A target formation energy among crystals of space group I-4m2

We look for a formation energy of -2.2487 eV/atom, to within 0.1000 eV/atom, among 13 crystals of space group I-4m2, calculating the candidates one by one with SevenNet-0 in SevenNet.

For every candidate we already know the mean atomic mass, given in the following table.

```
candidate   mean atomic mass (u)
LuTaSiGeO8                 48.72
GeBi2Te4                  143.00
Al3Sb2P                    59.24
BaNbMnAs2                  87.00
HfCoPtSi2                  97.73
Sc3Ti2N3O4                 28.05
SnSiO4                     35.13
TaGe                      126.79
ZrTi2NbO8                  33.99
GaIn4As2P3                 77.18
GaIn2P3                    65.38
Sc2TeSe2                   75.09
ErNbO4                     54.03
```

For crystals of space group I-4m2, earlier results suggest that the formation energy is mostly higher where the mean atomic mass is higher. We let this guide the search.

We start with BaNbMnAs2, which gives -0.6069 eV/atom. To bring the result down, we choose SnSiO4, whose mean atomic mass is lower at 35.13 u. The calculation gives -1.9432 eV/atom. That is too high, so next comes a crystal with a lower mean atomic mass: Sc3Ti2N3O4, whose mean atomic mass is 28.05 u. It gives -2.2383 eV/atom. This is the crystal we were looking for, and the search ends here.